## Finding a target band gap among crystals that contain lithium

Among 10 crystals that contain lithium, we looked for one with a band gap of 3.13 eV, within 0.10 eV. The band gap was calculated with LDA in GPAW, candidate by candidate. We did not relax the structures here. That had been done earlier with r2SCAN. We already had the mean atomic mass of all candidates. Here it is.

```
candidate    structure  mean atomic mass (u)
Li2ZrTeO6           R3                    33
Li2MgGeSe4       I-42m                    53
Li2ZrSeO6           R3                    28
SrCa5Li3Pt3         Cm                    75
Li2SiO3         Cmc2_1                    15
KLiMnCl6          P312                    35
Li2SnPbO4        P-6m2                    50
Li2ZrWO6            R3                    38
Li2ZrSO6            R3                    23
LiNi2Si        Heusler                    38
```

The choice followed earlier results for crystals that contain lithium. In these, the band gap was mostly smaller where the mean atomic mass was higher. First came SrCa5Li3Pt3. Its band gap was 0.00 eV. Below the target. A crystal with a lower mean atomic mass was needed. We took Li2ZrWO6 (38 u), which gave 3.13 eV. This crystal met the target of 3.13 eV. The search ended.